This workflow searches 12 films with (010) faces that contain oxygen for one whose electron affinity equals 1.95 eV to within 0.20 eV, calculating candidates one after another with HSE06@PBE in GPAW 26.7.0. The structures used here were relaxed beforehand with PBE, a separate method from the one used for the properties.

Each candidate's band gap has been calculated before, and the table below summarizes these results.

| candidate | crystal structure | film | band gap (eV) |
|---|---|---|---|
| Li2PdO2(010) | Immm | 3.8 Å | 3.18 |
| In2O3(010) | Pbcn | 8.4 Å | 1.52 |
| ZrO2(010) | – | 8 Å, Zr at the surface | 3.57 |
| TeO2(010) | P2_12_12_1 | 10.2 Å | 4.14 |
| Na2ZnGeO4(010) | C2/m | 4.5 Å | 2.50 |
| Zr2WO6(010) | – | 8 Å, W at the surface | 2.75 |
| LuTaO4(010) | C2/c | 16.3 Å | 5.45 |
| MgZn2O3(010) | Imm2 | 14.7 Å | 3.24 |
| LiPbIO(010) | C2/m | 4.1 Å | 4.08 |
| LaLuO3(010) | P2_1/m | 7.5 Å | 4.54 |
| AlInO3(010) | Cc | 12.3 Å | 3.70 |
| HfSn3O8(010) | Cmmm | 10.3 Å | 2.79 |

In earlier results for films with (010) faces that contain oxygen, crystals whose band gap is larger mostly have an electron affinity that is smaller, which serves as a guide for the selection.

For ZrO2(010), the first crystal calculated, the electron affinity is 1.35 eV. This is too low, so the next candidate should have a smaller band gap. The choice is Li2PdO2(010), whose band gap is 3.18 eV, and it gives 1.99 eV. The result matches the target of 1.95 eV within the tolerance, so the search stops with this crystal.